**The share of Ti replaced by Hf needed for a target formation energy in Y4Ti3SnO14 (R-3m)**

The question for this entry: at which share of Ti replaced by Hf does the formation energy of Y4Ti3SnO14 (R-3m) reach -3.469 eV/atom, within 0.010 eV/atom? We answer it with r2SCAN calculations in GPAW 26.7.0. The setup allows runs at 0, 33.3, 66.7 and 100 % and at nothing in between.

We start at 66.7 % and get -3.547 eV/atom. Below target. To learn which way the value moves, we run at 100 % as well and obtain -3.598 eV/atom. The last step went the wrong way, so we go to the other side, to 33.3 %. It gives -3.499 eV/atom. Fitting a straight line to the last two runs gives an estimate of about 13 %. We take 0 %, as close as we can get, and obtain -3.451 eV/atom. Between the neighbouring settings 0 % and 33.3 % the result passes through -3.469 eV/atom, but neither run lands within the tolerance. The nearest is 0 % with -3.451 eV/atom. A straight line between the two results puts the crossing at about 12 %. No setting is found.